### Finding a crystal with a required electron affinity among films that contain sodium

The task is to find, among 13 films that contain sodium, a crystal whose electron affinity is 3.666 eV, allowing a deviation of 0.100 eV. We calculate the candidates one after another with PBEsol in GPAW. The geometry of each crystal was fixed in advance by a relaxation with PBE. Earlier calculations have already given the band gap of every candidate. These values are collected in the following table.

```json
[
  {"candidate": "Na2Te(010)", "crystal structure": "Pnma", "film": "9.6 Å", "band gap (eV)": 1.64},
  {"candidate": "Na2MgZnSb2(100)", "crystal structure": "–", "film": "9 Å, Mg at the surface", "band gap (eV)": 0.31},
  {"candidate": "NaLiC2(100)", "crystal structure": "Imm2", "film": "4.1 Å", "band gap (eV)": 3.89},
  {"candidate": "Na3PSe4(100)", "crystal structure": "P-42_1c", "film": "11.1 Å", "band gap (eV)": 1.44},
  {"candidate": "NaNO2(010)", "crystal structure": "Imm2", "film": "13.7 Å", "band gap (eV)": 1.91},
  {"candidate": "NaCuO2(010)", "crystal structure": "C2/m", "film": "8.3 Å", "band gap (eV)": 0.51},
  {"candidate": "Na2Se(110)", "crystal structure": "–", "film": "10 Å, Na at the surface", "band gap (eV)": 2.00},
  {"candidate": "Na3HF2(001)", "crystal structure": "C2/m", "film": "12.7 Å", "band gap (eV)": 3.89},
  {"candidate": "Na4ZrCO6(100)", "crystal structure": "C2", "film": "14.0 Å", "band gap (eV)": 2.96},
  {"candidate": "KNa2I3(001)", "crystal structure": "–", "film": "11 Å, Na at the surface", "band gap (eV)": 3.34},
  {"candidate": "NaBiF4(11-20)", "crystal structure": "R-3m", "film": "6.2 Å", "band gap (eV)": 3.73},
  {"candidate": "NaZnSb(100)", "crystal structure": "–", "film": "9 Å, Zn at the surface", "band gap (eV)": 0.20},
  {"candidate": "NaAgSe(110)", "crystal structure": "–", "film": "10 Å, Ag at the surface", "band gap (eV)": 0.48}
]
```

Among films that contain sodium, a larger band gap has mostly gone together with a smaller electron affinity in earlier results. This helps us decide which candidate to try next.

The first candidate is NaBiF4(11-20), with a calculated electron affinity of 2.749 eV.

Since the value is too low, the next candidate should have a smaller band gap. We take Na4ZrCO6(100) (2.96 eV) and find 1.450 eV.

Here the rule of thumb fails: the result for Na4ZrCO6(100) is further from the target. The band gap is a useful guide, but not a complete one. We are below the target, so we look for a smaller band gap. The choice falls on NaCuO2(010), with 0.51 eV, which gives 3.660 eV.

This is the crystal we were looking for, and the search ends here after three runs.